**Which biaxial strain in the (001) plane gives Sr2TiSnO6 (I4/m) the required band gap**

We search for the biaxial strain in the (001) plane that brings the band gap of Sr2TiSnO6 (I4/m) to 3.060 eV within 0.020 eV, using r2SCAN in VASP. A prior PBE relaxation fixes the structures used here. The available runs cover -2.4, -1.2, 0, +1.2 and +2.4 % and no settings in between.

The first run, at 0 %, gives 3.277 eV. That is too high, and one run does not show which way to go, so the second run uses −2.4 %. It gives 3.486 eV. A linear estimate from the last two results points to roughly +2.5 %, so the next run goes to +2.4 %, the closest available setting, and returns 3.072 eV. That result meets the tolerance, and the search ends after three runs.